# Search of crystals of the CsCl type for a set value of shear modulus

This section records a search among 12 crystals of the CsCl type for one with a shear modulus of 20.5 GPa, with a tolerance of 2.0 GPa. Candidates are calculated one after another with PBEsol using VASP 6.6.1. Previous calculations give the mean nearest-neighbour distance for each of the candidates. These values are set out in the table that follows.

| candidate | mean nearest-neighbour distance (Å) |
|---|---|
| VCr | 2.4915 |
| MnZn | 2.5472 |
| ZnCo | 2.4539 |
| RbCl | 3.3667 |
| TiCo | 2.5404 |
| CsCl | 3.5253 |
| BaSr | 4.1493 |
| LiZr | 2.8762 |
| LiSc | 2.9880 |
| KCl | 3.2387 |
| TiFe | 2.5222 |
| KI | 3.6646 |

Among crystals of the CsCl type, a larger mean nearest-neighbour distance has mostly gone with a lower shear modulus in earlier results, and the choice of candidates is guided by this.

The first calculation, for RbCl, yields 11.7 GPa.

The result is below the target, which points to a crystal with a smaller mean nearest-neighbour distance. KCl, whose mean nearest-neighbour distance is 3.2387 Å, gives 11.8 GPa.

This is too low, so the next candidate has a smaller mean nearest-neighbour distance: LiSc, with 2.9880 Å. It gives 20.5 GPa.

This crystal matches the target within the tolerance and is the one sought.